# Locating a required maximum zone-centre phonon frequency without LO shift among crystals of space group I-4m2

Find, among 11 crystals of space group I-4m2, one with a maximum zone-centre phonon frequency without LO shift of 467 cm⁻¹ within 10 cm⁻¹. Each candidate is calculated in turn with PBEsol in VASP 6.6.1. Below, bulk modulus for each candidate, taken from earlier calculations.

| candidate | bulk modulus (GPa) |
|---|---|
| Al2InAsP2 | 75.12 |
| ZnHg2Te3 | 44.50 |
| Ga3In2Sb5 | 47.40 |
| In3SbP2 | 56.60 |
| ZrPtRuSi2 | 209.14 |
| AlGa4Sb5 | 52.18 |
| SiGe | 81.85 |
| Al2Ga2InP5 | 81.57 |
| ZnHg2Se3 | 55.44 |
| ZnHg2S3 | 65.43 |
| BeCd2Se3 | 59.28 |

Guide: in earlier results for crystals of space group I-4m2, the maximum zone-centre phonon frequency without LO shift is mostly higher where the bulk modulus is higher.

First, In3SbP2. Its maximum zone-centre phonon frequency without LO shift comes out as 299 cm⁻¹. Since the value is too low, SiGe follows, its bulk modulus being higher at 81.85 GPa. It yields 471 cm⁻¹. This crystal meets the tolerance and ends the search.